# Finding the pressure at which TiNiSn (half-Heusler) reaches a target volume per atom

Target: a volume per atom of 16.6 Å³ for TiNiSn (half-Heusler), within 0.1 Å³. Setting to vary: pressure. Each value is calculated with PBE in GPAW. The available settings are 0, 2.5, 5 and 7.5 GPa. No other values can be run.

First run: 2.5 GPa. Result: 17.2 Å³. So far the value is too high. Physics helps here: pressure lowers the volume per atom. The next run therefore uses 5 GPa and gives 16.9 Å³.

The linear estimate from the last two runs is about 7.5 GPa. We take 7.5 GPa, the closest available setting. The result is 16.6 Å³. Close enough. The search stops after three runs.